# Thickness of a film with (11-20) faces and the surface energy of HfNbCN (R3m)

For HfNbCN (R3m), the aim is a surface energy of 2.547 J/m² within 0.004 J/m², reached by varying the thickness of a film with (11-20) faces. The runs use MACE-MPA-0 in MACE. Runs can be carried out at 4.8, 6.4, 8 and 9.6 Å, and at no other setting.

At 8 Å, the initial run gives 2.540 J/m².

The value is below the target, but one result cannot show how the setting should change. A second run at 6.4 Å gives 2.549 J/m². This is within the tolerance, and the search ends after two runs.